Finding the biaxial strain in the (0001) plane at which the density of TaMn6Al3As3 (P-6m2) is 8.208 g/cm³, within 0.030 g/cm³, took several PBEsol calculations in VASP 6.6.1, which I describe below. Runs are possible only at -3.6, -2.4, -1.2 and 0 %, so that is the set of settings to choose from.

At 0 %, the first calculation came out at 7.725 g/cm³. The value so far was too low, and since stretching a crystal usually lowers its density, the next setting had to lie on the side that corrects this. I chose -1.2 %, which gave 7.886 g/cm³.

From a linear estimate based on the last two runs, the target should lie near -3.6 %, so I went to the nearest available setting, -3.6 %, and got 8.225 g/cm³. Since this lies within the tolerance, the search was complete after three runs.